Which of the 12 crystals of space group I2_12_12_1 has a bulk modulus of 194.7 GPa, within 3.0 GPa? To answer this, candidates were calculated one after another with PET-OMat-S in UPET.

The table below gives the volume per atom of every candidate as known from previous calculations.

| candidate | volume per atom (Å³) |
|---|---|
| Si2GeC | 15.55 |
| MgSnAsP | 27.02 |
| MgSnBiP | 31.23 |
| GeSn2C | 21.91 |
| MgZnC2N4 | 13.97 |
| SiGePbC | 19.70 |
| AlGa3Sb2P2 | 25.22 |
| InAgAsCl | 30.13 |
| CoNi5CuPt | 11.58 |
| MgSnSbP | 30.17 |
| InCuPI | 27.76 |
| GeSn2Pb | 35.06 |

The selection relied on a trend seen in earlier results for crystals of space group I2_12_12_1, in which a larger volume per atom usually accompanies a lower bulk modulus.

1. The initial candidate was Si2GeC, whose bulk modulus came out at 121.8 GPa.
2. The result lies below the target. The next candidate, CoNi5CuPt, has a smaller volume per atom (11.58 Å³) and gave 195.3 GPa.

This crystal thus satisfies the target of 194.7 GPa and concludes the search.